GaTe (single layer): adjusting the share of Te replaced by Se to reach a set lattice parameter a

Problem: at which share of Te replaced by Se does the lattice parameter a of GaTe (single layer) reach 3.8884 Å, within 0.0200 Å? We answer this with r2SCAN calculations in VASP 6.6.1. Calculations are available only at the following settings: 0, 33.3, 66.7, 83.3 and 100 %.

A first calculation at 33.3 % returns 3.9953 Å. This is too high. With one point we cannot tell which way to go, so a second run is made at 83.3 %. It gives 3.8288 Å. A straight line through the last two runs reaches the target at about 65 %. The nearest available setting is 66.7 %, which gives 3.8884 Å. With this result inside the tolerance, the search ends after three runs.